Goal: find which of 13 crystals that contain iron has a density of 8.374 g/cm³, within 0.090 g/cm³. We calculate the density one candidate at a time with PBE in VASP. The candidates with their known mean atomic mass:

```
candidate          structure  mean atomic mass (u)
CrGa2Fe               P4/mmm                  61.8
BiFeO3      cubic perovskite                  62.6
Fe2CoNi                 P3m1                  57.3
Na2FeCoO4              P-3m1                  28.1
FeCo2Ni2              I4/mmm                  58.2
MnFeCo2                I-4m2                  57.2
Fe3CoN                   R3m                  48.1
FeCo3Ni3Ru              Pmm2                  63.7
FeCu5Sn6                 R-3                  90.5
FeCoPd                  P3m1                  73.7
FeSb               NiAs type                  88.8
Fe2Co3Pt3              P-4m2                 109.2
SrHfFe2O6                R32                  47.4
```

Earlier work on crystals that contain iron suggests a rule of thumb: where the mean atomic mass is higher, the density is mostly higher too. We follow it here.

First candidate: FeCoPd, with a density of 9.394 g/cm³. Too high, so we chose BiFeO3, with a lower mean atomic mass of 62.6 u. It gives 9.047 g/cm³. A straight line through the last two results puts the target at a mean atomic mass of about 41.1 u. Of those left, SrHfFe2O6 (47.4 u) is closest, and it gives 7.092 g/cm³. From a straight line through the last two results, we'd want a mean atomic mass near 57.4 u. Fe2CoNi comes nearest (57.3 u) and gives 8.382 g/cm³. This is the crystal we were looking for, found after four runs.